We search among 12 films with (100) faces that contain arsenic for one with a surface energy of 0.324 J/m² within 0.020 J/m², computing one candidate at a time with PBE in VASP.

The following table gives the mean nearest-neighbour distance of the candidates, as obtained in earlier calculations.

```
candidate	crystal structure	film	mean nearest-neighbour distance (Å)
YFeAsS(100)	P4/nmm	6.7 Å	2.467
Al2SbAs(100)	P-4m2	10.6 Å	2.552
Al2GaSb2As(100)	Imm2	8.6 Å	2.546
NbSiAs(100)	P4/nmm	3.5 Å	2.521
AlGa2As2N(100)	I-4m2	7.6 Å	2.205
Al4GaAs5(100)	Imm2	8.1 Å	2.459
Al2In3Sb3As2(100)	Imm2	6.7 Å	2.669
In3SbAs2(100)	Imm2	4.5 Å	2.667
In5Sb3As2(100)	I-4m2	4.6 Å	2.722
In5Sb2As3(100)	Imm2	9.0 Å	2.703
Ga3As2N(100)	I-4m2	3.8 Å	2.169
B3AsN2(100)	Imm2	4.3 Å	1.612
```

Among films with (100) faces that contain arsenic, a larger mean nearest-neighbour distance has mostly gone together with a lower surface energy in earlier results, and the search makes use of this.

1. Candidate one is Al2In3Sb3As2(100), which yields 0.467 J/m².
2. Too high. Next comes In5Sb3As2(100), with a larger mean nearest-neighbour distance of 2.722 Å. We obtain 0.310 J/m².

The result lies within the tolerance. We take this crystal as the answer and end the search.